Using PBE in the unnamed code, we look for the pressure that brings the lattice parameter c of AlGaIn2AsP3 (Pmm2) to 5.7447 Å, within 0.0040 Å. Only the settings 0, 1, 2 and 3 GPa are available for runs.

Starting at 0 GPa, the result is 5.8016 Å. So far the result is too high, and we know that pressure usually shortens the lattice parameters. That points to 2 GPa as the next setting. It gives 5.7465 Å. The target is reached at 2 GPa, with a value of 5.7465 Å. The search took two runs.